Search over biaxial strain in the (001) plane for the maximum zone-centre phonon frequency without LO shift of AlRu (CsCl type)

At which biaxial strain in the (001) plane does AlRu (CsCl type) have a maximum zone-centre phonon frequency without LO shift of 334 cm⁻¹? Tolerance 2 cm⁻¹. Runs use PBE in CP2K. We can compute at -2.4, -1.2, 0, +1.2 and +2.4 % and at no other settings.

First run at +2.4 %: 296 cm⁻¹. The value from the first run was too low. That run was already at an end of the available settings. So the search moves to the one side left. Next is 0 %, with 311 cm⁻¹. From a straight line through the last two results: about −3.7 %. Nearest setting, −2.4 %, gives 333 cm⁻¹. The result is within the tolerance. The search is finished after three runs.